### Matching a wanted minimum direct gap among films with (100) faces that contain bismuth

Which of 11 films with (100) faces that contain bismuth has a minimum direct gap of 0.369 eV, within 0.080 eV? To find out, the minimum direct gap is calculated with PBEsol in VASP 6.6.1, one candidate at a time.

From earlier calculations, the mean nearest-neighbour distance of each candidate is already known:

\begin{tabular}{lrrr}
\hline
candidate & crystal structure & film & mean nearest-neighbour distance (Å) \\
\hline
AlGaInBiSb4(100) & I-4 & 6.4 Å & 2.703 \\
Bi2Se3(100) & Pnma & 11.7 Å & 2.769 \\
Bi2Se2O(100) & P4/nmm & 8.1 Å & 2.469 \\
Ca4Bi2O(100) & I4/mmm & 4.7 Å & 2.638 \\
In5BiSb4(100) & Imm2 & 4.7 Å & 2.797 \\
Bi2O3(100) & P2\_1/c & 10.8 Å & 2.166 \\
LiBiTeSe(100) & Pmn2\_1 & 6.7 Å & 2.776 \\
KMgBi(100) & P4/nmm & 7.3 Å & 3.114 \\
Bi2SeO2(100) & I4/mmm & 7.7 Å & 2.311 \\
K5Sr2Bi3(100) & I4/mmm & 5.7 Å & 3.446 \\
BiPO4(100) & Cmcm & 10.5 Å & 1.684 \\
\hline
\end{tabular}

Among films with (100) faces that contain bismuth, a larger mean nearest-neighbour distance has mostly gone with a smaller minimum direct gap in earlier results, and the search uses this to pick candidates. We begin with LiBiTeSe(100). Its minimum direct gap comes out as 0.744 eV. The value is above the target, so the next choice is KMgBi(100), with a larger mean nearest-neighbour distance of 3.114 Å, and it gives 0.384 eV. This crystal meets the target, and the search stops here.